Which of the crystals that contain cadmium has the target band gap?

The aim is to find, among 13 crystals that contain cadmium, one whose band gap is 2.08 eV to within 0.07 eV. Each candidate is calculated in turn with r2SCAN, using the unnamed plane-wave code.

The table below lists the formation energy for each candidate, taken from earlier calculations.

\begin{tabular}{lr}
\hline
candidate & formation energy (eV/atom) \\
\hline
BeCd2Se2S (I-4m2) & -0.7833 \\
CdSn5Se6 (C2/m) & -0.4433 \\
Al2CdBi2 (Cmmm) & 0.2997 \\
LiCdBi (P4/nmm) & -0.2642 \\
SrCd4 (I4/mmm) & -0.2747 \\
Mg4CdTe4Se (R-3m) & -0.9344 \\
Cd8Cu3Pt (Pm-3m) & 0.0174 \\
CdCu2SiSe4 (Aem2) & -0.3690 \\
Mg2Cd2HgTeSe4 (C2) & -0.8716 \\
ZnCd2O3 (Imm2) & -1.3041 \\
Cd6SeS5 (Cm) & -0.8126 \\
Cd2TeSe (R3m) & -0.6455 \\
MgIn4CdO8 (F-43m) & -1.9059 \\
\hline
\end{tabular}

For crystals that contain cadmium, earlier calculations suggest that the formation energy and the band gap tend to move in opposite directions: a higher formation energy mostly means a smaller band gap. That guides which candidate to try.

First up is BeCd2Se2S, with a band gap of 1.72 eV.

That is too low, so a crystal with a lower formation energy is next: Mg4CdTe4Se, whose formation energy is −0.9344 eV/atom. It gives 0.37 eV.

The step to Mg4CdTe4Se went against expectations and away from the target. The formation energy alone does not decide the outcome, and we continue from here. Since the result is too low, the next candidate has a lower formation energy. This is MgIn4CdO8, with −1.9059 eV/atom. Its result: 2.04 eV.

That fits the target of 2.08 eV, so this crystal is the answer.